## Which strain along [100] under uniaxial stress brings the band gap of AlClO (Pmmn) to a set value

At which strain along [100] under uniaxial stress does AlClO (Pmmn) have a band gap of 5.569 eV, within 0.020 eV? To find out, we run PBE+D3 calculations in CP2K 2026.2 at several settings. Here the available settings are -2, -1, 0, +1 and +2 %, and results exist for no others.

At 0 %, the first run gives a value of 5.727 eV. This is too high, and with a single run it is not clear which way to go, so a second run is made at +1 %. It gives 5.646 eV.

A straight line through the last two runs reaches the target at about +2.0 %. The nearest available setting is +2 %, which gives 5.559 eV. Since this lies within the tolerance of the target value, we stop here, having made three runs in total.